# Finding a crystal with a given change in volume per atom among point defects in crystals that contain oxygen

Here the question is which of 14 point defects in crystals that contain oxygen reaches a change in volume per atom of 3.583 % within 0.200 %, answered by calculating one candidate at a time with r2SCAN+D3(BJ) in the unnamed plane-wave code. Listed below is the distance to the site's neighbours for each candidate, as known from earlier calculations.

| candidate | crystal structure | defect | mean distance to neighbours (Å) |
|---|---|---|---|
| NbI2O | C2 | 12.5% Ta | 1.94 |
| HgO | Pnma | Al-doped, cell of 32 atoms | 1.78 |
| YTaO4 | P2/c | 12.5% Se | 2.49 |
| LuVO4 | I4_1/a | 3.12% Se | 2.22 |
| Cd2SiGeO6 | R3 | Bi-doped, cell of 40 atoms | 2.19 |
| ZrO2 | Pca2_1 | Ca-doped, cell of 24 atoms | 2.36 |
| TaGaO4 | P2/c | 6.25% S | 2.30 |
| K3TaO8 | I-42m | Ti-doped, cell of 48 atoms | 1.99 |
| Ta2O5 | Cmmm | 10% H | 1.91 |
| Mg3Nb6O11 | P-3m1 | Zr-doped, cell of 40 atoms | 2.15 |
| TiSiO4 | P-6m2 | Al-doped, cell of 36 atoms | 1.73 |
| Ba2IrO4 | I4/mmm | S-doped, cell of 35 atoms | 2.32 |
| LaGaS2O | Pbcm | As-doped, cell of 40 atoms | 2.32 |
| BaZn2O3 | Immm | 5.56% In | 2.13 |

For point defects in crystals that contain oxygen, earlier results indicate that the change in volume per atom is mostly larger where the distance to the site's neighbours is larger. This relation was used to choose candidates.

First in line is Zr-doped Mg3Nb6O11, yielding 0.667 %. Since the value is below the target, the next choice is S-doped Ba2IrO4, whose distance to the site's neighbours is larger at 2.32 Å. The result is 2.938 %. A linear estimate from the last two results places the target near a distance to the site's neighbours of 2.37 Å, so Ca-doped ZrO2, at 2.36 Å the closest among those left, is calculated next. It yields 3.200 %. Below target. Next is YTaO4 with 12.5% Se, chosen for its larger distance to the site's neighbours (2.49 Å), with the result 17.534 %. At the end of the search, no candidate matched. The results so far, combined with the rule that guided the selection, narrow the expected distance to the site's neighbours to values between 2.36 Å and 2.49 Å. No candidate left untried falls within these bounds. The closest result, 3.200 %, was obtained for Ca-doped ZrO2 over four runs in total.